For LiHgP (half-Heusler), we searched for the biaxial strain in the (111) plane that brings the volume per atom to 19.15 Å³, allowing a deviation of 0.04 Å³, using PBE+D3(BJ) as implemented in CP2K. Runs are available at 0, +1, +2 and +3 % and at no other settings.

A first run at 0 % returns 18.64 Å³.

The value so far is too low. Since stretching a crystal usually gives it more volume, the next run moved to +2 %, which gave 19.16 Å³.

This is close enough to 19.15 Å³ to satisfy the tolerance, and the search stops at this point.

By interpolation between the runs, the setting for exactly 19.15 Å³ is about +1.96 %.